**Locating the biaxial strain in the (110) plane at which SrF2 (fluorite) reaches a target volume per atom**

This section determines the biaxial strain in the (110) plane that gives SrF2 (fluorite) a volume per atom of 15.632 Å³, within 0.030 Å³, from PBEsol calculations in Quantum ESPRESSO. The available settings are limited to -1.6, -0.8, 0, +0.8 and +1.6 %.

The first run, at 0 %, gives 15.903 Å³. We know that stretching a crystal usually gives it more volume. As the present value is too high, the search continues with −1.6 % and obtains 15.613 Å³.

This lies within the tolerance of the target, and the search ends here. We interpolate between the calculated points and find that exactly 15.632 Å³ lies near −1.495 %.